### Pressure and the band gap of LaAlO3 (cubic perovskite)

The pressure required for LaAlO3 (cubic perovskite) to have a band gap of 3.56 eV, within a tolerance of 0.01 eV, is found through a series of PBE calculations in GPAW 26.7.0. Calculations are available only at the settings 0, 3, 6, 9 and 12 GPa.

Starting at 0 GPa, the calculation returns 3.48 eV. The value from the first run, made at the end of the available range, is too low. The search accordingly moves to the settings that remain on one side, beginning with 3 GPa, which gives 3.51 eV. A straight line through the last two runs reaches the target at about 8.0 GPa. The nearest available setting is 9 GPa, which gives 3.56 eV. This satisfies the tolerance, which concludes the search.